Which of these 15 films that contain zirconium has an ionisation energy of 4.148 eV, within 0.100 eV? We calculate the ionisation energy one candidate at a time with PBEsol in VASP 6.6.1. Here is the mean nearest-neighbour distance of each candidate, as found in earlier calculations.

```json
[
  {"candidate": "BaLa2ZrO6(001)", "crystal structure": "P2_1/c", "film": "12.0 Å", "mean nearest-neighbour distance (Å)": 2.15},
  {"candidate": "Zr3S2O4(100)", "crystal structure": "–", "film": "8 Å, S at the surface", "mean nearest-neighbour distance (Å)": 2.12},
  {"candidate": "ZrSiO4(100)", "crystal structure": "I4_1/amd", "film": "9.9 Å", "mean nearest-neighbour distance (Å)": 1.72},
  {"candidate": "Sr2ZrHfN4(010)", "crystal structure": "C2/m", "film": "6.7 Å", "mean nearest-neighbour distance (Å)": 2.17},
  {"candidate": "ZrHfO4(010)", "crystal structure": "Pmmn", "film": "5.4 Å", "mean nearest-neighbour distance (Å)": 2.06},
  {"candidate": "ZrTiPb2O6(010)", "crystal structure": "Amm2", "film": "12.0 Å", "mean nearest-neighbour distance (Å)": 2.03},
  {"candidate": "Zr3Ge2O10(001)", "crystal structure": "–", "film": "8 Å, Ge at the surface", "mean nearest-neighbour distance (Å)": 1.90},
  {"candidate": "Zr3Si3N6Cl2F4(010)", "crystal structure": "–", "film": "7 Å, Cl at the surface", "mean nearest-neighbour distance (Å)": 1.80},
  {"candidate": "CaZrNi2Sb2(11-20)", "crystal structure": "R3m", "film": "4.3 Å", "mean nearest-neighbour distance (Å)": 2.49},
  {"candidate": "Ce2ZrO6(10-10)", "crystal structure": "P-3m1", "film": "6.5 Å", "mean nearest-neighbour distance (Å)": 2.11},
  {"candidate": "ZrGeO4(101)", "crystal structure": "I4_1/a", "film": "8.8 Å", "mean nearest-neighbour distance (Å)": 1.82},
  {"candidate": "ZrSe2(100)", "crystal structure": "Pca2_1", "film": "13.3 Å", "mean nearest-neighbour distance (Å)": 2.59},
  {"candidate": "ZrSeO(100)", "crystal structure": "P4/nmm", "film": "3.6 Å", "mean nearest-neighbour distance (Å)": 2.31},
  {"candidate": "Zr3Si3S4O8(001)", "crystal structure": "–", "film": "8 Å, S at the surface", "mean nearest-neighbour distance (Å)": 1.84},
  {"candidate": "Zr3W2O10(110)", "crystal structure": "–", "film": "7 Å, W at the surface", "mean nearest-neighbour distance (Å)": 1.94}
]
```

In earlier results for films that contain zirconium, the ionisation energy was mostly lower where the mean nearest-neighbour distance was larger. This tells us which candidate to try next.

We start with Sr2ZrHfN4(010): 2.734 eV. The result falls short, so we pick Zr3Ge2O10(001), whose mean nearest-neighbour distance is smaller at 1.90 Å. We get 7.031 eV. Fit a straight line to the last two results and the target falls at a mean nearest-neighbour distance of roughly 2.08 Å. We take ZrHfO4(010), with 2.06 Å, and get 4.730 eV. The linear estimate from the last two results is a mean nearest-neighbour distance of about 2.10 Å. Of those left, Ce2ZrO6(10-10) is nearest at 2.11 Å: 5.707 eV. That run for Ce2ZrO6(10-10) moved away from the target. Mean nearest-neighbour distance does not settle it by itself, and we carry on. Since that is too high, we choose BaLa2ZrO6(001), with a larger mean nearest-neighbour distance of 2.15 Å, and obtain 4.224 eV. So this crystal is the one we were looking for.